For GaCuO2 (R-3m), the thickness of a film with (11-20) faces giving an electron affinity of 3.29 eV within 0.01 eV is sought through B3LYP+D3(BJ) calculations in the unnamed code. Geometry relaxation had been carried out with r2SCAN before these calculations. The accessible settings are limited to 4.5, 5.9, 7.4 and 8.9 Å.

A first calculation at 7.4 Å returns 3.23 eV. Below target after one run, the search continues at 8.9 Å, with a result of 3.20 eV. Since the previous step moved away from the target, the search turns to 4.5 Å, yielding 3.34 eV. The results at 4.5 Å and 7.4 Å bracket the target. At 5.9 Å, between them, the value is 3.29 eV. Agreement with the target of 3.29 eV is within the tolerance, which concludes the search after four runs.